To identify a crystal with a minimum direct gap of 2.100 eV (tolerance 0.200 eV) among 11 crystals that contain strontium, candidates were calculated sequentially with PBE in FLEUR. The input structures were relaxed with r2SCAN prior to this work. Known values of the mean atomic mass for all candidates are given in the following table.

\begin{tabular}{lrr}
\hline
candidate & structure & mean atomic mass (u) \\
\hline
SrCl2 & fluorite & 53 \\
Sr2SnO4 & I4/mmm & 51 \\
SrHBr & P4/nmm & 56 \\
SrCaSn2O6 & P4/mmm & 46 \\
Ba2SrTi3O9 & Cmmm & 43 \\
BaSrCl2F2 & Imma & 56 \\
Sr2CaMoO6 & Fm-3m & 41 \\
SrO & rock salt & 52 \\
Sr2ScNbO6 & P4/mmm & 41 \\
SrTiAl2O6 & I-42m & 29 \\
BaSrTi2O6 & Fm-3m & 42 \\
\hline
\end{tabular}

For crystals that contain strontium, earlier results indicate that a higher mean atomic mass mostly goes with a larger minimum direct gap. The next candidate is chosen on this basis.

Starting with SrCaSn2O6, the result is 2.499 eV. Above target. Next is Ba2SrTi3O9, with a lower mean atomic mass (43 u). Result: 1.958 eV. This is the required crystal. The search is complete after two runs.